Finding a crystal with a chosen mean nearest-neighbour distance among crystals of three elements

We search 12 crystals of three elements for a mean nearest-neighbour distance of 2.8055 Å. The tolerance is 0.0300 Å. Candidates are calculated one at a time with vdW-DF-cx in SIESTA. Each candidate's mean atomic mass is known in advance, as follows:

```
candidate,mean atomic mass (u)
NbPt2S6 (C2/m),75.0
La2CuO4 (I4/mmm),57.9
Ge5Te2S3 (R-3m),71.5
CaCdO2 (P4/mmm),46.1
TiSiO4 (Cmmm),23.3
Ni3Ag3Sn2 (Amm2),92.1
TaSiC2 (P-4m2),58.3
Mg4Te3Se (P3m1),69.9
AlIn3P4 (Cm),61.9
Pd2SnBi (P-6m2),135.1
Sc5Al2P7 (C2/m),35.4
AlNiCu2 (R-3m),53.2
```

Earlier results for crystals of three elements show a trend. Those with a higher mean atomic mass mostly have a larger mean nearest-neighbour distance. We use this to guide the choice.

Starting with Ni3Ag3Sn2, we obtain 2.6662 Å.

The result is too low. Pd2SnBi has a higher mean atomic mass, namely 135.1 u. It comes out at 2.7875 Å.

That crystal meets the target of 2.8055 Å. The search ends after two runs.